Our aim is a mean nearest-neighbour distance of 2.479 Å for NbFeSb (half-Heusler), within 0.002 Å, by choosing the thickness of a film with (110) faces. We find the right setting through MACE-MPA-0+D3(BJ) calculations done with MACE. Keep in mind that runs are possible at 4.2, 8.4, 12.6 and 16.8 Å and at no other settings.

At 4.2 Å, the first calculation yields 2.470 Å. Since the first run sat at an extreme setting and gave too low a value, only one direction is left to search. The next run used 12.6 Å. It gave 2.495 Å. With the target between the results at 4.2 Å and 12.6 Å, the next setting is 8.4 Å, which lies between them. There the value is 2.480 Å. The result is within the tolerance of the target value, so no further runs are needed. In total the search took three runs.